We want to know at which strain along [110] under uniaxial stress the transverse strain of TiNbO4 (I-4m2) reaches -0.336 %, within 0.060 %. We answer this with MACE-MPA-0 calculations in MACE 0.3.16. Runs are available at -1.6, -0.8, +0.8 and +1.6 % and at no other settings.

The search opens with a run at +1.6 %, which gives -0.618 %.
The value obtained so far is too low. Since a crystal that is stretched in one direction usually shrinks across it, the next run uses -0.8 %, which gives 0.322 %.
Fitting a straight line through the last two runs, we expect the target near +0.88 %. The closest setting available is +0.8 %, and there the result is -0.317 %.
This is within the tolerance, so the search is complete.